The question is which of 12 films that contain antimony has an ionisation energy of 5.708 eV, within 0.090 eV. Candidates were calculated one after another with PBE using VASP 6.6.1.

Values of the band gap, obtained in earlier calculations, are available for all candidates and are listed below.

```
candidate           crystal structure    film  band gap (eV)
Ga5Sb2As2P(100)                  Imm2   4.2 Å          1.294
NaZnSb(100)                    P4/nmm   4.5 Å          0.354
AlIn4Sb3As2(11-20)                R3m   9.0 Å          0.771
PbSbBrO2(100)                    I4mm   3.9 Å          2.581
Ga3B2SbAs4(11-20)                 R3m   7.7 Å          0.837
Li4CuAgSb2(11-20)                 R3m   4.6 Å          0.377
Al2Ga2SbAs3(11-20)                R3m   4.1 Å          1.666
TlSbTe2(11-20)                   R-3m   9.0 Å          0.900
Al5SbAs3P(11-20)                  R3m   4.1 Å          1.881
AlInBiSb(11-20)                   R3m   4.6 Å          1.003
AlGa2SbAs2(010)                  Imm2  18.8 Å          0.565
Ga2In3Sb4As(11-20)                R3m   6.8 Å          0.322
```

For films that contain antimony, earlier results indicate that the ionisation energy is mostly higher where the band gap is larger. This was taken into account when the candidates were chosen. A value of 4.906 eV was obtained for the first candidate, Ga3B2SbAs4(11-20). This result is too low, so a candidate with a larger band gap was taken next: Al2Ga2SbAs3(11-20), with a band gap of 1.666 eV. It gave 5.287 eV. A crystal with a larger band gap was needed after this low value, and Al5SbAs3P(11-20), at 1.881 eV, was calculated, giving 5.577 eV. Too low a result led to the choice of a crystal with a larger band gap, namely PbSbBrO2(100) (2.581 eV), which yielded 5.660 eV. This crystal was therefore identified as the one sought, after four runs.